This search covers 13 silver-doped crystals. The aim is a change in volume per atom of 1.001 %, with a tolerance of 0.100 %, and the change in volume per atom is computed with PBEsol in the unnamed plane-wave code for one candidate at a time.

Below are the values of distance to the site's neighbours for all candidates, as obtained in earlier calculations.

```
candidate	crystal structure	defect	mean distance to neighbours (Å)
CoPtO2	R-3m	Ag-doped, cell of 28 atoms	2.0900
PaIr3	P4/mmm	Ag-doped, +2.4% biaxial strain in the (001) plane, cell of 32 atoms	2.9048
LaYCuAuO4	P-6m2	Ag-doped, cell of 48 atoms	1.9880
Cd2Si2As3P	C2	Ag-doped, cell of 32 atoms	2.5286
Zn2HgTe2Se	Cm	Ag-doped, +4.5% biaxial strain in the (10-10) plane, cell of 24 atoms	2.6669
ZnTe	wurtzite	Ag-doped, cell of 36 atoms	2.7002
Sc4C3	I-43d	Ag-doped, cell of 28 atoms	2.2471
Ge	diamond	Ag-doped, cell of 32 atoms	2.4765
Ni2PtIrSi4	Pm	Ag-doped, cell of 32 atoms	2.6601
Ir3Mo	P6_3/mmc	Ag-doped, cell of 24 atoms	2.7534
Zn2GaCuS4	I-42m	Ag-doped, cell of 32 atoms	2.4403
Bi	R-3m	Ag-doped, cell of 32 atoms	3.0141
SiO2	Ibam	Ag-doped, cell of 54 atoms	1.9737
```

Earlier results for silver-doped crystals show that those with a larger distance to the site's neighbours mostly have a smaller change in volume per atom. We use this to guide the choice of candidates.

The search begins with Ag-doped ZnTe, with a change in volume per atom of 0.262 %. This falls short of the target. A candidate with a smaller distance to the site's neighbours is needed, and Ag-doped Ge, with a distance to the site's neighbours of 2.4765 Å, gives 0.555 %. A straight line through the last two results puts the target at a distance to the site's neighbours of about 2.1360 Å. Of the remaining candidates, Ag-doped CoPtO2 (2.0900 Å) comes nearest, and it gives 0.955 %. That matches the target of 1.001 % within the tolerance, and the search ends after three runs.